Which share of Sr replaced by Ba brings the lattice parameter b of SrCa5 (C2/m) to 11.926 Å within 0.007 Å? Runs with PBE in the unnamed plane-wave code answer this. We can only run the calculations at 0, 33.3, 66.7 and 100 %.

The first run, at 66.7 %, gives 11.966 Å. The value is too high, but the direction is not yet known. A second run at 100 % gives 12.027 Å. A straight line through the last two runs reaches the target near 45 %. The closest available setting is 33.3 %, which gives 11.922 Å. That matches 11.926 Å within the tolerance, and the search is done.